The aim is to find, among 15 crystals that contain tin, one with a maximum zone-centre phonon frequency without LO shift of 366 cm⁻¹, within 30 cm⁻¹. Candidates are calculated one after the other with r2SCAN+rVV10 in VASP 6.6.1. Earlier calculations give the volume per atom of each candidate:

| candidate | volume per atom (Å³) |
|---|---|
| SnSe (Pnma) | 27.2 |
| Sn3TeSe5 (R3) | 27.5 |
| MoSnS4 (P-6m2) | 20.2 |
| HfSnS4 (P-3m1) | 22.6 |
| SnSeS (P-3m1) | 24.6 |
| ZrSnO4 (Cmmm) | 12.5 |
| CdSn3O4 (P4mm) | 17.2 |
| PtSnS4 (P-3m1) | 21.0 |
| GeSn (zinc blende) | 28.4 |
| SnSeS (P3m1) | 24.6 |
| SnP (rock salt) | 21.2 |
| TiSnPb2O6 (P4/mmm) | 12.7 |
| SnO (P4/nmm) | 17.2 |
| HfSnSe2S2 (P2/m) | 24.4 |
| Hg2Sn (antifluorite) | 27.6 |

Previous results on crystals that contain tin indicate that the maximum zone-centre phonon frequency without LO shift is mostly lower when the volume per atom is larger. This trend directs the search. Run 1: TiSnPb2O6, with a maximum zone-centre phonon frequency without LO shift of 765 cm⁻¹. The result exceeds the target. Next comes HfSnSe2S2, whose volume per atom is larger at 24.4 Å³. Result: 313 cm⁻¹. By a linear estimate, the target corresponds to a volume per atom of about 23.0 Å³. Among the remaining crystals, HfSnS4 at 22.6 Å³ is closest. It gives 361 cm⁻¹. With this result inside the tolerance, the crystal is identified and the search is complete after three runs.